The aim is to identify which of 13 crystals with the wurtzite structure has a density of 2.8 g/cm³, to within 0.2 g/cm³. The density is calculated with PBE in VASP 6.6.1, one candidate at a time.

The table below gives the mean atomic mass of the candidates, known before the search begins.

| candidate | mean atomic mass (u) |
|---|---|
| BeS | 21 |
| BeTe | 68 |
| NaCl | 29 |
| GaAs | 72 |
| KI | 83 |
| PbS | 120 |
| SnSe | 99 |
| CaO | 28 |
| GaP | 50 |
| CaF | 30 |
| BiP | 120 |
| PtP | 113 |
| CdI | 120 |

In selecting candidates, use is made of the observation, based on earlier results for crystals with the wurtzite structure, that a higher mean atomic mass is mostly associated with a higher density.

The first candidate is PtP, with a density of 9.8 g/cm³. The result is above the target, which points to a crystal with a lower mean atomic mass. For BeS, with a mean atomic mass of 21 u, the value obtained is 2.4 g/cm³. Drawing a straight line through the two most recent results, the target corresponds to a mean atomic mass of roughly 26 u. Among the candidates left, CaO, with 28 u, lies closest, and its calculation gives 2.8 g/cm³. The result matches the target of 2.8 g/cm³ within the tolerance, so this crystal is identified as the one sought.